The task is to find the pressure at which GaAlN2 (P4/mmm) has a band gap of 2.72 eV, within 0.03 eV. The calculations use G0W0@PBEsol in VASP 6.6.1. The structures were not relaxed with the method used here. They were relaxed with PBEsol first. The available settings are limited to 0, 5, 10 and 20 GPa.

The first run, at 0 GPa, gives 2.36 eV. The first run used a setting at one end of the range. Its value was too low. Only settings on one side remain. The next run uses 10 GPa. It gives 2.70 eV. This meets the target of 2.72 eV. The search took two runs.